Volume per atom of Zn2TeS (P3m1) and the biaxial strain in the (0001) plane required for a given value

At what biaxial strain in the (0001) plane does the volume per atom of Zn2TeS (P3m1) reach 23.5 Å³, within 0.1 Å³? Calculations with PBE in GPAW are used to answer this. Runs can be performed only at -3, -2, -1 and 0 %.

The initial run is made at 0 % and gives 24.6 Å³.

It is known that stretching a crystal usually gives it more volume. With the current value too high, the appropriate next setting is therefore -2 %, giving 23.9 Å³.

The straight line through the two most recent results meets the target at about -3.1 %. The nearest possible setting is -3 %, and it gives 23.5 Å³.

That result lies within the tolerance, and the search is complete.